Find the biaxial strain in the plane normal to [001] for which the volume per atom of PbTiO3 (P4mm) equals 13.24 Å³, within 0.01 Å³. The calculations use r2SCAN and run in the unnamed plane-wave code. Only the following settings can be computed: -0.61, 0, +0.36 and +1.67 %.

The first run is at +0.36 %. It gives 13.20 Å³. The value falls short of the target. A second point is needed to see the trend. At +1.67 % we get 13.02 Å³. A linear estimate from the last two runs gives about +0.07 %. The nearest available setting is 0 %. There we get 13.25 Å³. This value is close enough to the target of 13.24 Å³. The search stops here.